Screening crystals of space group P6_3/mmc that contain lead for a wanted mean nearest-neighbour distance

The task is to pick, from 8 crystals of space group P6_3/mmc that contain lead, a crystal whose mean nearest-neighbour distance is 2.865 Å, within 0.020 Å. The mean nearest-neighbour distance is computed with PET-OMAD-S in UPET 0.3.1, one candidate after another. The mean atomic mass is already known for every candidate, as listed below.

```json
[
  {"candidate": "Zn2Pb", "mean atomic mass (u)": 113},
  {"candidate": "PbSbS2", "mean atomic mass (u)": 98},
  {"candidate": "Ba3Nb2PbO9", "mean atomic mass (u)": 63},
  {"candidate": "PbHCl", "mean atomic mass (u)": 81},
  {"candidate": "VPbS2", "mean atomic mass (u)": 81},
  {"candidate": "NbPbS2", "mean atomic mass (u)": 91},
  {"candidate": "PbS", "mean atomic mass (u)": 120},
  {"candidate": "Mg2PtPb", "mean atomic mass (u)": 113}
]
```

To choose the next candidate, it helps that for crystals of space group P6_3/mmc that contain lead a higher mean atomic mass has mostly gone with a larger mean nearest-neighbour distance in earlier results.

1. For the first calculation I took VPbS2. The result is 2.482 Å.
2. Since the result is too low, I moved to a crystal with a higher mean atomic mass, namely Mg2PtPb (113 u), which gives 2.699 Å.
3. That falls short, so the next candidate is PbS, with a higher mean atomic mass of 120 u. Its result is 2.859 Å.

So this is the one, and the search ends after three runs.